# Looking for the right density of states near the Fermi level among crystals that contain titanium

We are looking for a crystal with a density of states near the Fermi level of 1.092 states/eV per atom, within 0.030 states/eV per atom, among 10 crystals that contain titanium. The density of states near the Fermi level of each candidate is calculated with revPBE in FLEUR, one by one. The atomic positions and cell shapes come from an earlier relaxation with PBEsol.

Each candidate's mean atomic mass is known in advance, as the table shows:

```
candidate	structure	mean atomic mass (u)
ZrTi2TaSi4	Cmmm	60
TiRuP	P-62m	60
TiTaMo2	Cmm2	105
TiGa2Ag	P4/mmm	74
TiAl3O6	R3	22
Ti2Pd	I4/mmm	67
Ti2CoNiPd2Si2	Pm	60
LiTiS2	P-3m1	30
TiRh	WC type	75
Zr2Ti3N5	I4/mmm	40
```

Among crystals that contain titanium, a higher mean atomic mass has mostly gone together with a higher density of states near the Fermi level in earlier results. That helps decide which candidate to try.

First up is LiTiS2, and its density of states near the Fermi level is 0.495 states/eV per atom. The result is below the target, so we turn to a crystal with a higher mean atomic mass, namely TiGa2Ag (74 u), which gives 0.440 states/eV per atom. TiGa2Ag breaks the rule of thumb. Its result lies further from the target, which shows that the mean atomic mass alone does not decide the outcome. Since the value falls short, we look for a higher mean atomic mass and choose TiTaMo2, with 105 u. Its result is 1.091 states/eV per atom. That matches the target of 1.092 states/eV per atom, so this crystal is the one the search was after.